We look for the biaxial strain in its plane that brings the mean nearest-neighbour distance of ZrHf3Se8 (single layer) to 2.706 Å, to within 0.001 Å, with PBE calculations run in Quantum ESPRESSO. Only 0, +0.75, +1.5 and +2.25 % are available as settings for the runs.

The run at 0 % comes first and returns 2.694 Å. So far the result is too low, and stretching a crystal usually moves its atoms apart. The search therefore moves to +0.75 % and obtains 2.700 Å. A straight line through the last two runs reaches the target near +1.50 %. The nearest available setting is +1.5 %, which gives 2.706 Å. The result is close enough to 2.706 Å, and the search ends here.